## Finding a crystal with a set longitudinal speed of sound among crystals of space group P3m1

We searched 14 crystals of space group P3m1 for a longitudinal speed of sound of 7.063 km/s within 0.200 km/s, running MACE-MPA-0 in MACE on one candidate at a time.

The mean nearest-neighbour distance of each candidate was known from earlier calculations:

| candidate | mean nearest-neighbour distance (Å) |
|---|---|
| TiTa2Co8W | 2.482 |
| MgHg3S2O2 | 2.328 |
| YScGaN3 | 2.254 |
| TiAlRh | 2.605 |
| InNiAg | 2.715 |
| Al2PN | 2.028 |
| Al2CS | 2.031 |
| CdHgTeSe | 2.764 |
| TiNb2GeC4 | 2.015 |
| TiMnAsP | 2.447 |
| In4SbAsN2 | 2.372 |
| CdCo7O8 | 2.010 |
| Cd3Hg3SeS5 | 2.595 |
| Cd4Te2SeS | 2.722 |

The choice was guided by earlier results for crystals of space group P3m1: a larger mean nearest-neighbour distance mostly went with a lower longitudinal speed of sound.

For the first candidate, Al2CS, the longitudinal speed of sound came out as 8.335 km/s.

This was too high, so the next candidate had a larger mean nearest-neighbour distance: YScGaN3, at 2.254 Å. It gave 6.930 km/s.

That matched the target of 7.063 km/s, so the search stopped after two runs.